This entry documents a search for the strain along [0001] under uniaxial stress at which Ti2GeC (P6_3/mmc) attains a mean nearest-neighbour distance of 2.276 Å (tolerance 0.001 Å), using PET-OMat-S in UPET. Calculations are available only at the following settings: -2.25, -1.5, -0.75 and 0 %.

At 0 %, the initial calculation yields 2.282 Å.

As stretching a crystal usually moves its atoms apart, and the value obtained so far was too high, the search continued with -1.5 %. The result was 2.276 Å.

This value lies within the tolerance of the target, and the search stops after two runs.